We want to know at what biaxial strain in the (001) plane the band gap of Ag2GePbTe4 (Ama2) comes to 0.58 eV, give or take 0.01 eV. To find out, we run optB88-vdW in VASP. The crystal structures had been relaxed with r2SCAN before these calculations. Runs can only be done at the following settings: -2.4, -1.6, -0.8 and 0 %.

The first setting is 0 %, which gives 0.61 eV. The first run, at the outermost setting, gave a value that is too high. With that, the search can only move in one direction. Next comes −0.8 %, with a result of 0.58 eV. That falls within the tolerance, so the search is finished.